Finding, among films that contain aluminium, a crystal that meets a required ionisation energy

We seek, among 9 films that contain aluminium, a crystal with an ionisation energy of 4.705 eV to within 0.060 eV. Each candidate is calculated in turn with r2SCAN, using the unnamed code. Previous calculations have already established the band gap of the candidates, and these values are listed here.

```
candidate        crystal structure    film  band gap (eV)
AlInO3(11-20)                  R3c  10.4 Å           2.44
AlGaAsP(010)                    Cm   5.9 Å           0.70
AlGa3P2N2(010)                  Cm   7.0 Å           2.02
Sc5AlN6(100)                  C2/m  19.9 Å           0.47
AlGaBi2(11-20)                P3m1   6.7 Å           0.44
Al3SbAs2(11-20)               P3m1  10.3 Å           0.91
AlGa2As3(100)                 Imm2   8.0 Å           1.38
AlGa2N3(100)                  Imm2   7.9 Å           2.20
AlBiO3(11-20)                  R-3   7.6 Å           3.08
```

Earlier results for films that contain aluminium show that those with a larger band gap mostly have a higher ionisation energy as well, and this guides the choice among the candidates.

The search starts with AlGa2As3(100), and the result is 5.370 eV. As the last result is too high, we move to AlGaAsP(010), whose band gap is smaller at 0.70 eV, and obtain 5.623 eV. With AlGaAsP(010) the result moves away from the target rather than towards it. The band gap is thus not all that matters, though it still guides the further search. Since the result exceeds the target, we turn to a smaller band gap and take AlGaBi2(11-20), with 0.44 eV, which gives 4.722 eV. That agrees with 4.705 eV within the tolerance, so this crystal is the one we were looking for.